We want to find the biaxial strain in the (001) plane that brings the band gap of SiGe2SnO8 (P2/m) to 2.550 eV, give or take 0.010 eV, using r2SCAN in VASP. We took structures that had already been relaxed with PBEsol. Runs can be done at -1, -0.5, 0, +0.5 and +1 %, but not at any setting in between or beyond.

The search begins at 0 %, with a result of 2.472 eV. Since the result is too low and the direction is not yet known, we make a second run at +1 %. The result is 2.336 eV. Drawing a straight line through the last two points puts the target near -0.57 %, so we run at -0.5 %, the closest setting available, and get 2.546 eV. That meets the target of 2.550 eV. The search is complete after three runs.

All runs from this study are collected in the following table, from first to last.

```
strain (%)  band gap (eV)
0                   2.472
1                   2.336
-0.5                2.546
```